For NiSi (Pnma), the biaxial strain in the (001) plane is sought at which the density comes to 6.193 g/cm³, within 0.005 g/cm³. Each run is a calculation with PBEsol in VASP. The set of settings at which calculations were possible is limited to -1.5, -1, -0.5 and 0 %.

A first run is made at 0 %, giving 6.096 g/cm³. Given that the present result is too low, and given that stretching a crystal usually lowers its density, the appropriate next setting is -1 %. It gives 6.162 g/cm³. The last two results, joined by a straight line, indicate a setting of about -1.47 %. The next run uses the closest available value, -1.5 %, and gives 6.195 g/cm³. With this result inside the tolerance, the search is complete after three runs.